Calculations with EAM in LAMMPS are used to determine the strain along [100] under uniaxial stress at which Ni2AgAu (Pmm2) reaches a mean nearest-neighbour distance of 2.6704 Å, allowing a deviation of 0.0010 Å. Calculations are available only at -3, -2, -1 and 0 %, so the answer can be given only in terms of these settings.

The first run, at 0 %, gives 2.6796 Å. It is established that stretching a crystal usually moves its atoms apart. As the value found up to this point is too high, the search continued at -1 %, where the calculation gave 2.6782 Å. The change went the right way without going far enough, so a run further along, at -2 %, follows. It gives 2.6704 Å. No further calculation is required, as this result already lies within the tolerance.

The runs described above are collected in the table below, in the order in which they were carried out.

```json
[
  {"strain (%)": 0, "mean nearest-neighbour distance (Å)": 2.6796},
  {"strain (%)": -1, "mean nearest-neighbour distance (Å)": 2.6782},
  {"strain (%)": -2, "mean nearest-neighbour distance (Å)": 2.6704}
]
```